I want to know at which biaxial strain in its plane the maximum zone-centre phonon frequency without LO shift of TaS2 (single layer) comes to 382.75 cm⁻¹, within 0.40 cm⁻¹. To find out, I run PBE calculations in VASP 6.6.1. I can only run the calculation at the following settings: -1.6, -0.8, 0, +0.8 and +1.6 %.

My first run is at 0 %. The result is 384.86 cm⁻¹. That is too high, and a single run does not tell me which way to go, so I make a second run at +0.8 %. It gives 382.76 cm⁻¹. With this I have reached 382.75 cm⁻¹ within the tolerance, after two runs in all.